# Looking through crystals of four elements for the target Young's modulus

Goal: find which of 17 crystals of four elements has a Young's modulus of 80 GPa, within 10 GPa. We calculate the Young's modulus one candidate at a time with PET-OMat-S in UPET. The mean nearest-neighbour distances of the candidates come from earlier calculations and are listed below.

| candidate | mean nearest-neighbour distance (Å) |
|---|---|
| In2NiSnO6 (P-6m2) | 2.0428 |
| In2FeCu4W (R-3m) | 2.6496 |
| NiCuAuSn (Pmm2) | 2.6702 |
| Hf2TiCrN4 (P-3m1) | 2.1996 |
| HfTiOs2As2 (Amm2) | 2.5660 |
| ZrMoCN (P3m1) | 2.2028 |
| CoNiCuPt (P4mm) | 2.5355 |
| CoCu2Pt2Rh (Pmm2) | 2.6045 |
| Al2GaPd2Pt (Cmmm) | 2.6555 |
| Cs2Rb2PCl (R-3m) | 3.4758 |
| VGaPb2O6 (P4/mmm) | 2.0751 |
| AlGa2As2N (Imm2) | 2.2415 |
| InCuPI (I2_12_12_1) | 2.4603 |
| AlGa4InP6 (Cm) | 2.3937 |
| Y2MgNiCu (Cmmm) | 2.7547 |
| Y6ScAlN8 (C2/m) | 2.3573 |
| Ti6AlTlN2 (Fm-3m) | 2.2602 |

Within crystals of four elements, earlier results show that a larger mean nearest-neighbour distance mostly means a lower Young's modulus. The search relies on this rule for these crystals only. Starting candidate Al2GaPd2Pt. Result: 104 GPa. Since the value is too high, we try NiCuAuSn, which has a larger mean nearest-neighbour distance (2.6702 Å). Result: 75 GPa. This is the crystal we want, and the search ends.